Here is how I searched 8 crystals of space group C2/m that contain nitrogen for a minimum direct gap of 0.87 eV, to within 0.04 eV. Each candidate was calculated separately with rev-vdW-DF2 in CP2K.

Earlier calculations give the formation energy for each candidate, as follows:

| candidate | formation energy (eV/atom) |
|---|---|
| SiGe4PbN8 | 0.08 |
| SiGe4SnN8 | -0.12 |
| HfSiGe4N8 | -0.46 |
| Sc3InN4 | -1.58 |
| Sc2Al2GaN5 | -1.42 |
| YSc2Al2N5 | -1.70 |
| Sc2Al2InN5 | -1.31 |
| ZrSiGe4N8 | -0.38 |

The choice was guided by earlier results on crystals of space group C2/m that contain nitrogen: those with a higher formation energy mostly have a smaller minimum direct gap.

For SiGe4PbN8, my first calculation, I got 0.52 eV. As the last result was too low, the search moved to a lower formation energy and took ZrSiGe4N8 (-0.38 eV/atom), giving 0.64 eV. From a linear estimate based on the last two results, the target should be near a formation energy of -1.26 eV/atom. The closest remaining candidate is Sc2Al2InN5, at -1.31 eV/atom, which gave 1.62 eV. A straight line through the last two results puts the target at a formation energy of about -0.60 eV/atom. Of the crystals left, HfSiGe4N8 comes nearest (-0.46 eV/atom), and it gave 0.86 eV. The calculation for HfSiGe4N8 gives 0.86 eV, which meets the target. That was after four runs.